## Determination of the biaxial strain in the (001) plane at which Ga4As2PN (I-4) attains a specified minimum direct gap

The aim is a minimum direct gap of 0.21 eV (tolerance 0.01 eV) for Ga4As2PN (I-4), to be reached by adjusting the biaxial strain in the (001) plane. All runs are carried out with Quantum ESPRESSO at the PBEsol level. The available settings are restricted to -1, 0, +1 and +2 %.

The search is begun at 0 %, where 0.42 eV is found. Too high a value is obtained, and with one run alone the direction cannot be judged. A second run at +2 % gives 0.22 eV. With this result inside the tolerance, the search is complete after two runs.